A wanted density and where to find it among crystals that contain silicon

Using SCAN in VASP, we calculate the density of 12 crystals that contain silicon one at a time until we find one that reaches 4.0 g/cm³ within 0.2 g/cm³.

To steer the search we use the mean atomic mass, which is already known for every candidate, as shown in the table below.

```
candidate             mean atomic mass (u)
ZrHfSi2O8 (I-4m2)                    37.82
Si5Sn2C (P-42m)                      48.73
IrSi (CsCl type)                    110.15
ZrHfRu4Si4 (P4/mmm)                  78.63
MoSiC2 (P-4m2)                       37.01
ZrTaVSi6 (P2)                        54.63
Ni3PdSi3Ge (Pm)                      54.92
MgSiO3 (Cmcm)                        20.08
SiO2 (P3_221)                        20.03
Co2NiPtSi2Ge2 (Pmm2)                 71.63
SiSn7 (P3m1)                        107.38
ZrCo2Si2 (I4/mmm)                    53.05
```

Earlier results for crystals that contain silicon show that those with a higher mean atomic mass mostly have a higher density, and this guides our choice among the candidates.

Our first choice is SiO2, for which we obtain 2.6 g/cm³. As the last result is too low, we pick MoSiC2, whose mean atomic mass of 37.01 u is higher, and find 5.3 g/cm³. The straight line through the two most recent results reaches the target at a mean atomic mass of about 28.83 u. Choosing the nearest remaining crystal, MgSiO3 with 20.08 u, we find 4.1 g/cm³. Since this is within the tolerance of the target, this crystal is the one we were looking for.